Finding the biaxial strain in the (100) plane that gives TaNbV2O10 (Pm) a chosen band gap

This section follows a search for the biaxial strain in the (100) plane at which the band gap of TaNbV2O10 (Pm) equals 1.946 eV within 0.004 eV, using r2SCAN in the unnamed plane-wave code. Runs exist for -2.4, -1.2, 0, +1.2 and +2.4 % and for no other settings, so the question has to be answered on this grid.

The first run, at 0 %, gives 2.053 eV. This value lies above the target. One run alone does not tell us in which direction to go, so we try -1.2 % next and obtain 2.125 eV. We moved away from the target, so we turn round and try +1.2 %, on the other side, which gives 1.958 eV. The change was in the right direction, yet too small. Going further, to +2.4 %, gives 1.947 eV. With this value inside the tolerance, the search is complete after four runs.